The task: find, among 13 sheets that contain zirconium, one with an ionisation energy of 7.82 eV, to within 0.05 eV. Each candidate is calculated separately with PBE+D3(BJ) in GPAW.

Earlier calculations give the band gap of each candidate:

| candidate | form | band gap (eV) |
|---|---|---|
| ZrHfO4 | 2 layers | 4.374 |
| ZrHf4Se10 | 2 layers | 0.360 |
| Zr3HfS8 | single layer | 1.097 |
| Zr2HfTiS8 | single layer | 0.792 |
| ZrHf2SeS5 | single layer | 0.905 |
| Zr2Hf2Se3S5 | single layer | 0.619 |
| ZrTi2SnS8 | single layer | 0.371 |
| ZrHf3N4Cl4 | single layer | 2.225 |
| ZrSn3S8 | single layer | 0.757 |
| ZrS2 | parallel, S over a deeper S | 1.000 |
| ZrHf2Se3S3 | 3 layers | 0.508 |
| ZrGeTe4 | 2 layers | 0.450 |
| ZrHfSeS3 | 2 layers | 0.736 |

Among sheets that contain zirconium, earlier results link band gap and ionisation energy: those with a larger band gap mostly have a higher ionisation energy. This helps us pick. The search begins with ZrHfSeS3, which gives 5.99 eV. The result is below the target. Next: a crystal with a larger band gap, namely ZrHf3N4Cl4 (2.225 eV). Result: 6.67 eV. Below the target. Next candidate: ZrHfO4, with a larger band gap of 4.374 eV. Result: 7.82 eV. So the search ends with this crystal, close enough to 7.82 eV.